**Si3Ge2SnN8 (C2): choice of biaxial strain in the (001) plane for a target mean nearest-neighbour distance**

r2SCAN calculations in VASP are used to find the biaxial strain in the (001) plane that gives Si3Ge2SnN8 (C2) a mean nearest-neighbour distance of 1.7569 Å. A result within 0.0009 Å counts as a match. Runs are available only at -2.4, -1.6, -0.8 and 0 %.

Starting at 0 % gives a value of 1.7680 Å. So far the result is too high. Since stretching a crystal usually moves its atoms apart, the search moves to -1.6 %. The value there is 1.7563 Å. That is within the allowed distance from 1.7569 Å. The search is complete. By interpolation, exactly 1.7569 Å corresponds to about -1.518 %.